We seek the biaxial strain in the (100) plane at which HfTiAg (I4mm) has a volume per atom of 18.093 Å³. A deviation of 0.020 Å³ is accepted. The volume per atom is calculated with PBEsol, using VASP. Calculations are available only at the following settings: -1, -0.5, 0, +0.5 and +1 %.

We begin at −1 %. The result is 18.004 Å³. So far the result is too low. It is known that stretching a crystal usually gives it more volume. The search therefore moves to −0.5 %. The value there is 18.100 Å³. That value falls within the tolerance, and the search stops here. By interpolation, the setting for exactly 18.093 Å³ is about −0.536 %.